This entry identifies which of 9 crystals that contain nickel has a Young's modulus of 93.37 GPa, within 5.00 GPa. It calculates the Young's modulus for one candidate at a time with MACE-MPA-0 in MACE.

Earlier calculations give the volume per atom of each candidate, as the following table lists.

\begin{tabular}{lrr}
\hline
candidate & structure & volume per atom (Å³) \\
\hline
CoNiRu2Si8 & C2/m & 14.1 \\
HfNiGe & P4/nmm & 15.8 \\
V6NiSi & P-4m2 & 12.6 \\
Al3Ni2Au3 & P4mm & 15.0 \\
Mn2Fe2Ni3Pd & Pmmm & 12.4 \\
Ni2PdPt & R3m & 13.5 \\
NiPdSi & P3m1 & 13.5 \\
Fe2NiPt & P4mm & 12.9 \\
In3Ni2Ag & Cmmm & 19.4 \\
\hline
\end{tabular}

In earlier results for crystals that contain nickel, the Young's modulus is mostly lower when the volume per atom is larger. The candidates are chosen with this in mind.

The search starts with Fe2NiPt, whose Young's modulus comes out at 234.86 GPa.

The value is too high, so In3Ni2Ag, with a larger volume per atom of 19.4 Å³, comes next and gives 94.01 GPa.

This crystal meets the target of 93.37 GPa, so no further candidate follows.